Finding the biaxial strain in the (001) plane that gives Zn2TeS (P-4m2) a target volume per atom

Calculations with Stillinger-Weber in LAMMPS are used to find at which biaxial strain in the (001) plane the volume per atom of Zn2TeS (P-4m2) comes to 24.85 Å³, within 0.03 Å³. Calculations can be done at 0, +1.2, +2.4 and +3.6 % only.

The first run, at 0 %, gives 24.23 Å³. So far the value is too low. We know that stretching a crystal usually gives it more volume. The search therefore moves to +2.4 % and obtains 24.65 Å³. Drawing a straight line through the last two results gives about +3.5 %. At +3.6 %, the nearest setting, the result is 24.86 Å³. This value is within the tolerance of the target. The search took three runs in total.